The question is which of 12 crystals that contain oxygen has a band gap of 3.87 eV, within 0.20 eV. The band gap is calculated for one candidate at a time with LDA in VASP. The formation energy of each candidate, known from earlier calculations, is listed in the table below.

```
candidate,formation energy (eV/atom)
Y2Si2O7 (C2/m),-3.632
Na2SeO (P6_3mc),-0.999
TiV2RuO8 (Imm2),-2.614
HfTi2Pb3O9 (Pmm2),-2.755
LaYCu2O4 (P2/m),-2.605
SrLi2Nb2O7 (I4/mmm),-2.960
Ga2CuAgO4 (P3m1),-1.259
ZrO2 (I4_1/amd),-3.811
Hf2TaIrO8 (Cmm2),-3.042
Cs4WSeO6 (P3),-1.870
Zn6WO8 (Fm-3m),-1.571
Hg4TeO7 (F-43m),-0.581
```

For crystals that contain oxygen, earlier results indicate that the band gap is mostly smaller when the formation energy is higher. This trend was applied when selecting candidates.

1. The first candidate is TiV2RuO8, for which 0.00 eV is obtained.
2. Since the value is too low, a lower formation energy is looked for. ZrO2 (−3.811 eV/atom) is chosen and gives 3.89 eV.

The search is complete at this point. The crystal sought is this one, found after two runs.